This part of the data set looks for a crystal among 11 crystals of three elements whose minimum direct gap is 3.5 eV, to within 0.2 eV. Candidates are calculated one after the other with HSE06@PBE in GPAW. Structural relaxation was done in a separate, earlier step with PBEsol, and the values here were computed on the resulting structures.

The following table lists the candidates together with their mean atomic masses, which were available beforehand.

| candidate | mean atomic mass (u) |
|---|---|
| Y5AlN6 (P31m) | 46.30 |
| BaSnTe2 (R-3m) | 127.81 |
| Li2CO3 (C2/c) | 12.31 |
| Sr3SbN (Pm-3m) | 79.73 |
| GaAlP2 (Pmc2_1) | 39.66 |
| MgNb2O6 (P2_1/c) | 34.01 |
| KNa2Sb (Heusler) | 51.71 |
| InAlSb2 (Pmn2_1) | 96.33 |
| Cd3Te2S (I-4m2) | 104.08 |
| BaSnF4 (R-3m) | 55.34 |
| Mg3Te2Se (P3m1) | 67.85 |

Among crystals of three elements, earlier results indicate that a higher mean atomic mass mostly goes with a smaller minimum direct gap, so the search was steered by the mean atomic mass of each candidate.

The search starts with Li2CO3, whose minimum direct gap comes out at 7.3 eV. That result is too high, so the next candidate is a crystal with a higher mean atomic mass: Sr3SbN, whose mean atomic mass is 79.73 u. It gives 1.2 eV. According to a linear estimate based on the last two results, a mean atomic mass of about 54.31 u should meet the target. Of the remaining candidates, BaSnF4 lies closest at 55.34 u, and the calculation returns 5.1 eV. From a straight line through the previous two points, the target should correspond to a mean atomic mass of about 65.35 u. The candidate nearest to this is Mg3Te2Se, with 67.85 u, which gives 2.7 eV. The search therefore closed without finding a suitable crystal. Both the rule that guided it and the values obtained so far suggest a mean atomic mass between 55.34 u and 67.85 u, yet none of the candidates still untried lies within those bounds. The value for Mg3Te2Se, 2.7 eV, was the closest one reached.